Crystals that contain cerium: screening for a given mean nearest-neighbour distance

This page records a search among 9 crystals that contain cerium for a mean nearest-neighbour distance of 3.00 Å (tolerance 0.03 Å). Calculations were done one by one with PBE in CP2K.

The table below lists the mean atomic mass of each candidate, which was already known.

| candidate | structure | mean atomic mass (u) |
|---|---|---|
| CeZr3 | Cu3Au type | 103 |
| CeSO | half-Heusler | 63 |
| CeFeCoGe2 | I-4m2 | 80 |
| CeSeO | half-Heusler | 78 |
| Ce2ZrO6 | P-3m1 | 52 |
| CeRh2P2 | P4/nmm | 82 |
| CeHfO4 | P4/mmm | 64 |
| CePdBi | half-Heusler | 152 |
| Ce3ZrO8 | P4/mmm | 53 |

The choice follows a trend seen earlier among crystals that contain cerium, where a higher mean atomic mass mostly goes with a larger mean nearest-neighbour distance.

I began with Ce3ZrO8 and got 2.32 Å.

To bring the value up I chose CeRh2P2, with a higher mean atomic mass (82 u). It gives 2.54 Å.

By a straight line through the two latest results, the target lies near a mean atomic mass of 143 u. So next is CePdBi, at 152 u: 3.01 Å.

This is the crystal I was looking for, so the search ends here.